Sought is a crystal among 8 crystals of space group P4/mmm that contain sulfur whose transverse speed of sound lies within 0.05 km/s of 2.25 km/s. Calculations use LDA in VASP, one candidate after another. The mean nearest-neighbour distance of each candidate is known from earlier calculations:

```
candidate  mean nearest-neighbour distance (Å)
BaNbSO2                                 2.2994
SrNbSO2                                 2.2559
PbSnS2                                  2.8879
Ge2SeS                                  2.7079
K4SeS                                   3.1552
K2TaNbS6                                2.5836
NaTaSO2                                 2.2119
Ba2SeS                                  3.1930
```

Guide for the choice: in earlier results for crystals of space group P4/mmm that contain sulfur, the transverse speed of sound is mostly lower where the mean nearest-neighbour distance is larger.

First comes Ge2SeS. Its transverse speed of sound is 3.15 km/s.

The result lies above the target, so K4SeS, whose mean nearest-neighbour distance is larger at 3.1552 Å, is tried. It gives 2.10 km/s.

The result lies below the target, so PbSnS2, whose mean nearest-neighbour distance is smaller at 2.8879 Å, is tried. It gives 2.25 km/s.

That matches the target of 2.25 km/s, and the search stops after three runs.